This section searches 12 crystals that contain manganese for a maximum zone-centre phonon frequency without LO shift of 291.5 cm⁻¹, with a tolerance of 20.0 cm⁻¹. The maximum zone-centre phonon frequency without LO shift of each candidate is computed in turn with the unnamed plane-wave code at the PBEsol level.

Values of the mean nearest-neighbour distance from earlier calculations are available for the candidates and are summarised below.

```
candidate              mean nearest-neighbour distance (Å)
K2MnCoF6 (P4/mmm)                                   2.1953
Mn4FeCo3 (P4/mmm)                                   2.4218
BaMn2Pb2 (I4/mmm)                                   2.9203
Ca2Ti2MnO8 (C2/m)                                   1.9536
MnCo3 (P4/mmm)                                      2.4203
MnPtSn (half-Heusler)                               2.6495
KMnCoAs2 (I-4m2)                                    2.5337
MnPd2Ge (Heusler)                                   2.6496
Na2MnN2 (P-3m1)                                     2.1231
MnZnF6 (Fm-3m)                                      1.8306
TiMnCo4Si2 (P4/nmm)                                 2.4249
Mn8Cr (I4/mmm)                                      2.3800
```

The choice was guided by earlier results for crystals that contain manganese, in which a larger mean nearest-neighbour distance mostly comes with a lower maximum zone-centre phonon frequency without LO shift.

Starting with MnPtSn, the calculated maximum zone-centre phonon frequency without LO shift is 180.3 cm⁻¹. The result is too low, so a crystal with a smaller mean nearest-neighbour distance is chosen next: TiMnCo4Si2, with 2.4249 Å. It gives 388.8 cm⁻¹. From the last two results, a linear estimate gives roughly 2.5297 Å for the mean nearest-neighbour distance. The candidate left that comes nearest is KMnCoAs2 (2.5337 Å). It gives 310.7 cm⁻¹. Since the result agrees with 291.5 cm⁻¹, this crystal is the one that was looked for.